# Finding the biaxial strain in the (0001) plane that gives ZnBeS2 (P3m1) a set strain normal to the plane

At which biaxial strain in the (0001) plane does the strain normal to the plane of ZnBeS2 (P3m1) come to 1.509 %, within 0.100 %? We find out with PBEsol in Quantum ESPRESSO 7.5. We can run the calculation only at -3, -1.5, +1.5 and +3 %.

We begin with +3 %. This gives -1.379 %. Physics points the way here: a crystal that is stretched in a plane usually gets thinner across it. With the value too low, we pick +1.5 %. The result is -0.712 %. We draw a straight line through the last two results. It hits the target near -3.5 %. We run at -3 %, the closest setting, and get 1.470 %. We are within the tolerance now, and the search stops after three runs.